### Finding the strain along [1-100] under uniaxial stress that gives Sc3AlInN5 (R3m) the wanted density

This page tracks a search: what strain along [1-100] under uniaxial stress brings the density of Sc3AlInN5 (R3m) to 5.07 g/cm³, to within 0.01 g/cm³? The calculations use PBE in VASP. The workflow accepts only -2, -1, 0, +1 and +2 % as settings, so the answer has to come from this list.

At 0 %, the first calculation yields 5.13 g/cm³.

With the value too high, we turn to +2 %, because stretching a crystal usually lowers its density. This run gives 5.07 g/cm³. That is within the tolerance, so no further runs are needed.